**Finding the thickness of a film with (10-10) faces that gives InAs (wurtzite) a wanted band gap**

At which thickness of a film with (10-10) faces does the band gap of InAs (wurtzite) reach 0.545 eV, within 0.050 eV? This is answered with PBE calculations in VASP 6.6.1. The calculations are limited to 3.8, 7.5, 11.3 and 15.1 Å, and no other settings are possible.

Starting at 3.8 Å, the value comes out as 1.313 eV.

First run: extreme setting, value too high. Only the settings on one side remain, so 7.5 Å comes next. Result: 0.789 eV.

Not far enough yet. The next setting, 15.1 Å, lies further in the same direction and gives 0.346 eV.

Between 7.5 Å and 15.1 Å the value passes the target, so the next setting is 11.3 Å. The result is 0.528 eV.

That is close enough to the target 0.545 eV, and the search ends after four runs.